This search looks for the pressure that brings the mean nearest-neighbour distance of In5SbP2N2 (R3m) to 2.364 Å within 0.002 Å. All runs use BEEF-vdW in VASP. For now, the runs are limited to the settings 0, 1, 2, 3 and 4 GPa.

Starting at 0 GPa, the calculation gives 2.394 Å.

So far the result is too high. It is known that pressure usually brings the atoms closer together. Following this, the search moves to 1 GPa and obtains 2.383 Å.

Using a straight line through the two latest results gives about 2.7 GPa, and the run at 3 GPa, the nearest setting, gives 2.365 Å.

Being within the tolerance, this result concludes the search.

In the table that follows, each run described so far is listed in the order in which it was made.

```
pressure (GPa)  mean nearest-neighbour distance (Å)
0                                             2.394
1                                             2.383
3                                             2.365
```